# Determination of the strain along [0001] under uniaxial stress at which Al3AsP2 (P3m1) attains a prescribed minimum direct gap

Calculations with TPSS, performed with VASP 6.6.1, are used to establish at which strain along [0001] under uniaxial stress the minimum direct gap of Al3AsP2 (P3m1) comes to 2.02 eV within 0.01 eV. The settings open to calculation are restricted to -1, -0.5, 0, +0.5 and +1 %.

A first calculation is made at 0 %, giving 2.04 eV. This exceeds the target, but one run alone does not reveal how the value responds to the setting. A second run at -1 % gives 1.98 eV.

A linear estimate from the last two runs places the target at about -0.33 %. The run is therefore made at -0.5 %, the nearest available setting, and yields 2.01 eV. This is within the tolerance, and the search ends.